## Crystals that contain lanthanum selected by their longitudinal speed of sound

Using PET-OMat-S in UPET 0.3.1, we calculate the longitudinal speed of sound of 9 crystals that contain lanthanum one at a time until one reaches 4.6 km/s, within 0.1 km/s.

Each candidate's mean nearest-neighbour distance is known from earlier calculations. These values are shown below.

```
candidate   structure  mean nearest-neighbour distance (Å)
LaN         rock salt                                2.654
LaSn2Pb        P4/mmm                                3.434
CaLaIn2        I4/mmm                                3.285
Cs3LaLu2S6       C2/m                                2.928
La2ScFeO6          Pm                                2.061
LaYAl4Rh6      P6/mmm                                2.617
LaMg2Pd9         R-3m                                2.758
LaClO          P4/nmm                                2.660
CsRbLa2Si8         C2                                2.692
```

Within crystals that contain lanthanum, earlier results link a larger mean nearest-neighbour distance to a lower longitudinal speed of sound in most cases, which offers a guide for the search.

The first candidate is Cs3LaLu2S6, and its longitudinal speed of sound comes out as 3.8 km/s.

Being below the target, this result leads us to LaYAl4Rh6, which has a smaller mean nearest-neighbour distance of 2.617 Å. The calculation returns 5.5 km/s.

From a linear estimate based on the last two results, the target should lie at a mean nearest-neighbour distance near 2.782 Å. The nearest remaining candidate, LaMg2Pd9 at 2.758 Å, gives 4.2 km/s.

Fitting a straight line to the last two results places the target at a mean nearest-neighbour distance of about 2.715 Å. Among those left, CsRbLa2Si8 with 2.692 Å comes closest, and the calculation returns 4.5 km/s.

This crystal is therefore the one being looked for, and the search stops.